The volume per atom of MgSc2V2Cd (Cmmm) as a function of biaxial strain in the (001) plane

At which biaxial strain in the (001) plane does the volume per atom of MgSc2V2Cd (Cmmm) come to 19.99 Å³, within 0.02 Å³? We answer this with PBE calculations in CP2K. Calculations are available only at 0, +0.8, +1.6 and +2.4 %.

At +0.8 %, the first calculation yields 19.78 Å³. The value so far is too low. Since stretching a crystal usually gives it more volume, the next run used +1.6 %, which gave 19.92 Å³. We continue in the same direction to +2.4 %, since the previous step did not go far enough. This gives 20.04 Å³. Neither +1.6 % nor +2.4 % reaches 19.99 Å³ within the tolerance, although the two neighbouring settings bracket it. A linear fit through both results gives about +2.07 %. The best available setting is +2.4 %, with 20.04 Å³.